The question here concerns ZnHgS2 (P3m1): for what pressure is its lattice parameter c equal to 6.5562 Å, within 0.0030 Å? I address it with PBEsol, as implemented in VASP. Calculations are available only at the following settings: 0, 1, 2 and 3 GPa.

The first run, at 0 GPa, gives 6.5785 Å. It is known that pressure usually shortens the lattice parameters. With the current value too high, this points me towards 1 GPa, where the result is 6.5576 Å. That is close enough to 6.5562 Å, and the search is complete.